Which pressure gives MgGeO3 (C2/c) the wanted change in volume per atom

At what pressure does the change in volume per atom of MgGeO3 (C2/c) come to -1.36 % within 0.20 %? I determined this with PBE calculations in VASP 6.6.1. The available runs cover 1.5, 3, 4.5 and 6 GPa and nothing in between.

Starting at 6 GPa, I obtain -4.74 %.

My first run used a setting at one end of the available range, and the value came out too low. That left only the settings on one side. I ran 3 GPa next, and it gave -2.58 %.

A linear estimate gives about 1.3 GPa. The nearest available setting is 1.5 GPa, and there the value is -1.37 %.

This lies close enough to the target of -1.36 %, and I stopped after three runs.